Which of 9 crystals that contain titanium has an elastic constant C33 of 194.2 GPa, within 10.0 GPa? The elastic constant C33 is calculated with PET-OMAD-S in UPET 0.3.1, one candidate at a time. Earlier calculations provide the formation energy for each candidate, as listed in the table.

```
candidate,structure,formation energy (eV/atom)
Hf2Ti2CN3,R3m,-1.7108
TiTaVAl5,P4/mmm,-0.2921
Hf2TiC3,I4/mmm,-0.9362
Ti2Ta2NbSi5,R3m,-0.3118
ScTi6V,P-6m2,0.1067
KTi2PC,P4mm,-0.4386
HfTiNbN3,P3m1,-1.6857
Hf2TiNbN4,R3m,-1.7418
Hf3TiN4,P4/mmm,-1.9276
```

In earlier results for crystals that contain titanium, the formation energy and the elastic constant C33 mostly move in opposite directions. A higher formation energy thus points to a lower elastic constant C33. This guides the choice.

For Hf3TiN4, the first candidate, the elastic constant C33 is 542.6 GPa. This is too high. So a crystal with a higher formation energy is next: TiTaVAl5, with a formation energy of −0.2921 eV/atom. It gives 192.9 GPa. This is the crystal that was looked for. The search took two runs.